Search among crystals of space group Fm-3m for a target minimum direct gap

This entry searches 15 crystals of space group Fm-3m for a minimum direct gap of 6.77 eV within 0.20 eV. Each candidate is calculated in turn with PBE0@PBE in GPAW. Before these calculations, all structures had been relaxed with r2SCAN.

The mean atomic mass is already known for each candidate:

| candidate | mean atomic mass (u) |
|---|---|
| Rb2HfI6 | 123.43 |
| NaLaZr2O6 | 44.03 |
| KInAg2F6 | 48.36 |
| KLi2InF6 | 28.18 |
| Cs2SnCl6 | 66.36 |
| K2TeBr6 | 76.14 |
| Ba2ZnWO6 | 61.99 |
| Ba2CaMoO6 | 50.67 |
| Rb2InAgCl6 | 60.63 |
| Cs2NaBiCl6 | 71.05 |
| Ba2ZrSnO6 | 58.06 |
| Cs2SiF6 | 45.32 |
| ZrSnPb2O6 | 72.03 |
| ZrHfPb2O6 | 78.01 |
| Cs2TeCl6 | 67.35 |

Earlier results for crystals of space group Fm-3m show that those with a higher mean atomic mass mostly have a smaller minimum direct gap. This trend guides the choice of candidates, and it applies only to crystals of space group Fm-3m. First candidate: Rb2HfI6, giving 3.99 eV. The next candidate, ZrHfPb2O6, has a lower mean atomic mass of 78.01 u and gives 4.19 eV. Below target, so a lower mean atomic mass is needed. Cs2SiF6, at 45.32 u, gives 10.16 eV. Drawing a straight line through the last two results gives a mean atomic mass near 63.88 u. Ba2ZnWO6, with 61.99 u, is the closest left and gives 5.58 eV. The last two results, joined by a straight line, point to a mean atomic mass of about 57.66 u. Of the remaining crystals, Ba2ZrSnO6 (58.06 u) is nearest, with 6.75 eV. The value lies within the tolerance, so this crystal is the answer to the search.